**A wanted work function sought among films that contain indium**

A work function of 3.299 eV, to within 0.030 eV, is the aim of a search among 12 films that contain indium. Candidates are calculated one at a time with PBEsol in Quantum ESPRESSO 7.5.

Values of the mean nearest-neighbour distance, obtained in earlier calculations, are given for each candidate in the following table.

```
candidate         crystal structure                     film  mean nearest-neighbour distance (Å)
AlIn4N5(110)                   C2/m                    6.1 Å                                 2.07
In4Au(100)                     C2/m                    6.1 Å                                 2.82
In2Cu(010)                     C2/m                    5.2 Å                                 2.61
InHg2(100)                   I4/mmm                    3.7 Å                                 3.13
CaIn2P2(11-20)             P6_3/mmc                    6.0 Å                                 2.56
SrAl2InSb(11-20)               P3m1                    9.0 Å                                 2.87
AlIn2Sb2N(100)                I-4m2                    4.1 Å                                 2.35
InAg2(0001)                       –   8 Å, Ag at the surface                                 2.83
InCuF4(100)                    C2/m                    6.9 Å                                 2.01
InCu2Ag(001)                      –   9 Å, In at the surface                                 2.57
Al4In2Cu3(110)                    –  12 Å, In at the surface                                 2.48
In2SbP(11-20)                  R-3m                    3.9 Å                                 2.61
```

Earlier results for films that contain indium show that a larger mean nearest-neighbour distance mostly goes with a smaller work function. This is used to guide the choice.

The first candidate is InCuF4(100), for which a work function of 5.256 eV is obtained.

The result exceeds the target, and a candidate with a larger mean nearest-neighbour distance is therefore chosen, namely SrAl2InSb(11-20) (2.87 Å). It yields 3.296 eV.

A value of 3.296 eV is obtained for SrAl2InSb(11-20), which meets the target. In total, two runs were made.